**Dependence of the lattice parameter a of MgSi2 (R-3m) on share of Mg replaced by Al**

Target: a lattice parameter a of 3.66 Å for MgSi2 (R-3m), to within 0.01 Å. Variable: share of Mg replaced by Al. Calculations: WC, GPAW 26.7.0. Calculations are available only at 0, 25, 50, 75 and 100 %.

At 25 %, the calculation yields 3.70 Å. This is too high. The direction of the dependence is not yet known, so a second run is made at 0 %. It gives 3.72 Å. A straight line through the last two results puts the target near 75 %. At 75 %, the nearest setting available, the value is 3.66 Å. This satisfies the tolerance for the target value 3.66 Å, and the search ends after three runs.